To find an effective electron mass of 0.250 mₑ, within 0.004 mₑ, among 9 crystals with the rock-salt structure, we evaluate the candidates one at a time with WC in ABINIT 10.8.3. The table below collects the minimum direct gap of every candidate, taken from earlier calculations.

| candidate | minimum direct gap (eV) |
|---|---|
| LiCl | 6.3 |
| KBr | 4.4 |
| TlCl | 2.1 |
| RbBr | 4.3 |
| NaCl | 5.0 |
| NaBr | 4.0 |
| InCl | 1.0 |
| MgO | 4.6 |
| CsF | 5.7 |

Among crystals with the rock-salt structure, a larger minimum direct gap mostly goes with a larger effective electron mass, as earlier results show. The search uses this to pick candidates. The search starts with NaBr, whose effective electron mass comes out at 0.312 mₑ. Too high, so we pick a crystal with a smaller minimum direct gap. The choice is TlCl, at 2.1 eV, which gives 0.325 mₑ. The result for TlCl moves away from the target, against the rule of thumb, so the minimum direct gap is not all that matters. The search goes on. Since the value is too high, the search moves to InCl, whose minimum direct gap is smaller at 1.0 eV. Its result is 0.252 mₑ. With this result, the search has found the crystal it looks for.